**Finding a target lattice parameter c within crystals of space group P6_222**

Using optB86b-vdW in VASP, we calculate the lattice parameter c of 8 crystals of space group P6_222 one by one until a value of 5.5895 Å, within 0.0300 Å, is found.

For all candidates, the mean atomic mass is known in advance, as given in the following table.

| candidate | mean atomic mass (u) |
|---|---|
| SnO2 | 50 |
| MoGe2 | 80 |
| MoSi2 | 51 |
| SiO2 | 20 |
| ZnS | 49 |
| GeO2 | 35 |
| TiO2 | 27 |
| CrSi2 | 36 |

In crystals of space group P6_222, as earlier results show, those with a higher mean atomic mass mostly also have a larger lattice parameter c. The search is directed accordingly. We start with ZnS, which gives 8.6940 Å. Because this is too high, the search moves to TiO2, a crystal with a lower mean atomic mass of 27 u. Its result is 6.3068 Å. The last two results define a straight line that reaches the target at a mean atomic mass of about 20 u. The nearest candidate still available is SiO2, with 20 u, and its result is 5.5746 Å. This crystal is therefore the one that was sought, and the search ends after three runs.